**Mean nearest-neighbour distance as a selection criterion within crystals of the NiAs type**

This section describes a search among 11 crystals of the NiAs type for a mean nearest-neighbour distance of 2.709 Å, within a tolerance of 0.020 Å. Each candidate was calculated in turn with PBE as implemented in GPAW.

Before the search, the mean atomic mass of each candidate was already available. It is listed below.

| candidate | mean atomic mass (u) |
|---|---|
| InAs | 94.87 |
| ZrC | 51.62 |
| GaAs | 72.32 |
| PbTe | 167.40 |
| AlAs | 50.95 |
| IrSn | 155.47 |
| VSe | 64.96 |
| TiSb | 84.81 |
| BAs | 42.87 |
| AlNi | 42.84 |
| FeS | 43.95 |

Among crystals of the NiAs type, a higher mean atomic mass mostly goes with a larger mean nearest-neighbour distance, according to earlier results. This guides which candidate to try next. We started with FeS, which gives 2.314 Å. The result falls short of the target, which points to a crystal with a higher mean atomic mass. For InAs, with 94.87 u, the value is 2.885 Å. Fitting a straight line to the last two results gives a mean atomic mass of about 79.17 u for the target. The next candidate is TiSb (84.81 u), the nearest one remaining, which gives 2.808 Å. The linear estimate based on the last two results is a mean atomic mass of about 71.88 u. We therefore calculated GaAs, whose mean atomic mass of 72.32 u is the closest among those left, and obtained 2.709 Å. That matches the target of 2.709 Å, so this is the crystal sought, found after four runs.